Calculations with rigid-ion Morse in LAMMPS are used to find at which biaxial strain in the (010) plane the mean nearest-neighbour distance of Si3SnO8 (C2/m) equals 1.788 Å, within 0.004 Å. Calculations are available only at -2, -1, 0, +1 and +2 %.

The first run, at −2 %, gives 1.764 Å. The value found up to this point is too low. Stretching a crystal usually moves its atoms apart, so the search moves to 0 %, where the result is 1.810 Å. A straight line through the last two runs reaches the target at about −1.0 %. The nearest available setting is −1 %, which gives 1.787 Å. That is close enough to the target of 1.788 Å, and the search stops here.